Al2InN3 (Cm): band gap against share of Al replaced by Ga

Target: a band gap of 1.831 eV for Al2InN3 (Cm), within 0.060 eV. The share of Al replaced by Ga is varied in PBE runs with VASP 6.6.1. Settings are limited to 0, 25, 50, 75 and 100 %.

The search starts at 100 %, which gives 0.706 eV. The opening run took the outermost setting and fell short of the target. This leaves a single direction open. Moving to 75 % gives 0.982 eV.

Still short of the target, the search goes further to 25 %: 1.539 eV. Moving further in the same direction, to 0 %, gives 1.816 eV. This meets the target of 1.831 eV within tolerance, and no further runs are needed.

In order of execution, the runs described above were:

```
share replaced (%),band gap (eV)
100,0.706
75,0.982
25,1.539
0,1.816
```